# Search among crystals that contain molybdenum for a specified density

For a set of 11 crystals that contain molybdenum, a candidate with a density of 8.7 g/cm³, within 0.3 g/cm³, was sought. The calculations were performed with CP2K 2026.2 and PBE, one candidate at a time. For each candidate, the mean atomic mass is already known and is given in the table below.

| candidate | mean atomic mass (u) |
|---|---|
| WMoO5 (Amm2) | 51.40 |
| CaMoO4 (I4_1/a) | 33.34 |
| V2Mo2Si5Ge3 (Amm2) | 54.34 |
| MoSiGe (Cmcm) | 65.55 |
| TiAgIrMo (Pmm2) | 110.98 |
| Na4WMoO8 (F-43m) | 35.70 |
| HfMoGe (I4mm) | 115.69 |
| Cr3Mo3Ge2 (R32) | 73.64 |
| MoSiGe (Cmmm) | 65.55 |
| ZrMoC2 (R-3m) | 52.80 |
| Ti2Mo2CN3 (Imm2) | 42.71 |

The choice of the next candidate was based on earlier results for crystals that contain molybdenum, according to which a higher mean atomic mass is mostly accompanied by a higher density.

A value of 4.2 g/cm³ was obtained for the first candidate, Na4WMoO8. As the value was too low, MoSiGe (Cmcm) was taken next because of its higher mean atomic mass of 65.55 u. A value of 7.5 g/cm³ was obtained. According to a linear estimate, the target corresponded to a mean atomic mass of about 76.40 u. The next candidate was Cr3Mo3Ge2 (73.64 u), which gave 8.8 g/cm³. With this value, the crystal sought was found, and no further candidates were examined.